At what strain along [0001] under uniaxial stress does the transverse strain of Al5Mo (P6_322) reach 0.44 %, within 0.04 %? Calculations with PBEsol in Quantum ESPRESSO are used to answer this. The available settings are limited to -2, -1, +1 and +2 %.

A first calculation at +2 % gives -0.37 %. It is known that a crystal that is stretched in one direction usually shrinks across it. With the value so far too low, the search moves to +1 %, which yields -0.19 %. A straight line through the two latest runs meets the target at roughly -2.5 %. The next run is therefore at -2 %, the nearest available setting, giving 0.42 %. The target value 0.44 % is reached within the tolerance, which ends the search.

The following table collects every run described above, ordered as they were carried out.

```
strain (%),transverse strain (%)
2,-0.37
1,-0.19
-2,0.42
```